Finding the strain along [0001] under uniaxial stress at which ZnHgS2 (P3m1) reaches a set maximum zone-centre phonon frequency without LO shift

The aim is the strain along [0001] under uniaxial stress at which the maximum zone-centre phonon frequency without LO shift of ZnHgS2 (P3m1) comes to 446.29 cm⁻¹, within 0.60 cm⁻¹. The runs use Stillinger-Weber in LAMMPS. Calculations are available only at -1.6, -0.8, 0, +0.8 and +1.6 %.

Run one, at -0.8 %: 452.79 cm⁻¹.

Above the target, and with one run the way to go is unclear. The run at +0.8 % gives 446.39 cm⁻¹. This matches the target within the tolerance. The search ends here, after two runs.